## Selecting one of the crystals that contain gallium by band gap

Among 15 crystals that contain gallium, one is sought whose band gap equals 3.55 eV to within 0.10 eV. Calculations with PBE in Quantum ESPRESSO 7.5 are made for a single candidate at a time. The crystal structures were relaxed beforehand with LDA, a different method from the one used for the values here.

For each candidate, the mean atomic mass is available in advance, as follows.

```
candidate    structure  mean atomic mass (u)
Al2Ga2P3N         Amm2                  37.5
Ga2InN3           P3m1                  49.4
Ga2AsP            P3m1                  61.3
Ga6AsP2N3         P31m                  49.8
ZnAlGaS4           I-4                  41.5
Ga5InBi3As3       P3m1                 109.6
AlGaO3            C2/m                  28.9
Al2GaInO6           Cm                  33.5
GaIn2AsP2        P-3m1                  72.7
Ga5InSb3As3       P3m1                  87.8
Ga4Sb3N           Amm2                  82.3
LuGaIn2O6           R3                  57.0
GaBi              R-3m                 139.4
ScAlGaN3          P3m1                  30.6
Sc2AlGaO6           R3                  28.3
```

For crystals that contain gallium, previous results indicate that the band gap is mostly smaller where the mean atomic mass is higher, and the search makes use of this.

GaBi is taken first, and its band gap is 0.00 eV. This is too low, so a crystal with a lower mean atomic mass comes next: Ga2AsP, whose mean atomic mass is 61.3 u. It gives 1.17 eV. The value falls short of the target, so the next candidate should have a lower mean atomic mass. Sc2AlGaO6, at 28.3 u, gives 4.53 eV. Linear estimate from the last two results: mean atomic mass about 37.9 u. Closest remaining candidate: Al2Ga2P3N, at 37.5 u. Result: 0.00 eV. A straight line through the two most recent results gives an estimated mean atomic mass of 30.3 u for the target. ScAlGaN3, whose mean atomic mass of 30.6 u is the nearest available, gives 1.36 eV. The result lies below the target. The next choice, AlGaO3, has a lower mean atomic mass of 28.9 u and gives 3.49 eV. This meets the target of 3.55 eV to within tolerance, and the search among the crystals ends.